## The band gap of crystals of space group C2 that contain nitrogen: finding a suitable crystal

Among 10 crystals of space group C2 that contain nitrogen, we seek one whose band gap is 0.99 eV, to within 0.10 eV. Each candidate is calculated in turn with HSE06, using VASP. The geometries were not optimized anew: they had been relaxed beforehand with PBEsol.

The table below gives the mean atomic mass of every candidate, which is known beforehand.

\begin{tabular}{lr}
\hline
candidate & mean atomic mass (u) \\
\hline
YSc2In3N6 & 50.6 \\
Ta2Zn3CdN6 & 62.9 \\
Sc2Al2GaInN6 & 34.4 \\
TaNb3N4 & 64.5 \\
NaLi2AgH8N4 & 13.1 \\
YSc2Al3N6 & 28.7 \\
Y2Sc2AlGaN6 & 37.4 \\
NaLi3H8N4 & 6.7 \\
Cu2NCl & 44.1 \\
ScGa2InB4N8 & 28.4 \\
\hline
\end{tabular}

For crystals of space group C2 that contain nitrogen, earlier results indicate that the band gap is mostly smaller where the mean atomic mass is higher. The choice of candidate is guided accordingly.

The first calculation, for NaLi2AgH8N4, yields a band gap of 3.60 eV. The result exceeds the target. We therefore turn to YSc2In3N6, whose mean atomic mass is higher at 50.6 u, and obtain 2.71 eV. This is too high, so a crystal with a higher mean atomic mass is taken next: TaNb3N4, with a mean atomic mass of 64.5 u. It gives 0.92 eV. The result matches the target of 0.99 eV within the tolerance, so this is the crystal we were looking for.